Using PBE in VASP, we search for the pressure at which the lattice parameter c of TaNbO5 (I4mm) equals 9.441 Å, give or take 0.020 Å. Calculations are available only at 0, 2, 4, 6 and 8 GPa, so the answer has to be one of these settings.

A first calculation at 0 GPa yields 9.637 Å. Because pressure usually shortens the lattice parameters and the current value is too high, the search moves to 2 GPa. The result there is 9.545 Å. Drawing a straight line through the last two results, we expect the target near 4.3 GPa. We therefore run at 4 GPa, the closest available setting, and obtain 9.451 Å. This is within the tolerance, so the search ends here.